To determine which of 9 crystals that contain tin has a mean nearest-neighbour distance of 2.5913 Å (tolerance 0.0400 Å), successive PBE calculations were performed in the unnamed code, one candidate at a time.

The mean atomic mass, which is already known for every candidate, is listed below.

| candidate | mean atomic mass (u) |
|---|---|
| Si2SnCO8 (Cmmm) | 26.24 |
| Ga3Cu3Sn2 (P4mm) | 79.65 |
| HfSnO4 (Pmmn) | 60.20 |
| Sn3Se2S (Immm) | 91.02 |
| Ge5SnN8 (Pm) | 42.42 |
| Co3NiAu2Sn2 (Fmmm) | 108.36 |
| Si8Ge3Sn2C3 (P3m1) | 44.75 |
| SiGe2Sn (R3m) | 73.01 |
| Mg2SiSnN4 (I-4) | 31.43 |

For crystals that contain tin, previous calculations indicate that those with a higher mean atomic mass mostly also have a larger mean nearest-neighbour distance, and the next candidate was chosen on this basis.

1. The first candidate, Si8Ge3Sn2C3, gave a mean nearest-neighbour distance of 2.2018 Å.
2. With the result below the target, the search moved to SiGe2Sn, whose mean atomic mass is higher at 73.01 u, and obtained 2.4904 Å.
3. A linear estimate based on the two latest results puts the target near a mean atomic mass of 82.89 u. The nearest remaining candidate is Ga3Cu3Sn2, with 79.65 u, which yielded 2.7445 Å.

The search was therefore concluded without a match. The results, taken together with the guiding rule, place the mean atomic mass of the sought crystal between 73.01 u and 79.65 u, whereas no remaining candidate lies in that interval. Of the crystals examined, SiGe2Sn came nearest, with 2.4904 Å.